**ZrHfNi2Sn2 (R3m): setting the density by biaxial strain in the (11-20) plane**

For ZrHfNi2Sn2 (R3m), the question is which biaxial strain in the (11-20) plane gives a density of 8.741 g/cm³, to within 0.020 g/cm³. It is answered with MACE-MPA-0 calculations in MACE 0.3.16. The available settings are limited to 0, +1.5, +3 and +4.5 %.

At 0 %, the first result is 9.027 g/cm³.
Because stretching a crystal usually lowers its density, a value that is too high points towards +1.5 %. That setting yields 8.872 g/cm³.
A straight line through the last two runs reaches the target at about +2.8 %. The nearest available setting is +3 %, which gives 8.730 g/cm³.
That is close enough to 8.741 g/cm³, and the search finishes here.